We search 14 crystals that contain aluminium for one with a minimum direct gap of 0.612 eV (to within 0.100 eV), calculating candidates one by one with TPSS in VASP 6.6.1. The crystal structures were relaxed beforehand with PBEsol.

Each candidate's mean atomic mass is already available, as shown below.

```
candidate    structure  mean atomic mass (u)
Al4InP5            R3m                    38
LaLuAl2O6        Fm-3m                    46
Al3In2SbAs4        R3m                    73
LaAl2BiO6        Fm-3m                    50
AlGa2In2P5         R3m                    55
AlCuO2            R-3m                    31
ScAlGaN3          I4mm                    31
Al4As3P           Pmm2                    45
LaScAl2O6        I-42m                    33
AlGaIn2Sb4          Pm                   102
Al2GaIn2P5         R3m                    51
AlGa2InS6           R3                    47
Y2ScAlO6           R-3                    35
LaYAl2O6         Fm-3m                    38
```

Earlier results for crystals that contain aluminium show that those with a higher mean atomic mass mostly have a smaller minimum direct gap, which guides our choice among them.

The first candidate is ScAlGaN3, with a minimum direct gap of 0.853 eV.

To bring the value down, the search moves to a higher mean atomic mass and takes Y2ScAlO6 (35 u), which gives 4.601 eV.

The result for Y2ScAlO6 breaks the rule of thumb, a reminder that the mean atomic mass is not the only factor. The search continues. To bring the value down, the search moves to a higher mean atomic mass and takes Al3In2SbAs4 (73 u), which gives 0.549 eV.

This is the crystal we were after, which completes the search.